**Finding the thickness of a film with (11-20) faces that gives TiSiC2 (P3m1) a target electron affinity**

This workflow looks for the thickness of a film with (11-20) faces that brings the electron affinity of TiSiC2 (P3m1) to 3.399 eV, with a tolerance of 0.030 eV. The calculations use PBE in CP2K 2026.2. Before these calculations, the structures had been relaxed with a different method, PBEsol. Only the settings 4.9, 6.5, 8.1 and 9.7 Å can be computed.

The search starts at 9.7 Å, where the result is 3.256 eV.

Because the first run was made at an extreme setting and came out too low, every remaining choice lies on one side of it. The workflow therefore moves to 6.5 Å, and this run returns 3.386 eV.

This value matches 3.399 eV within the tolerance, which ends the search.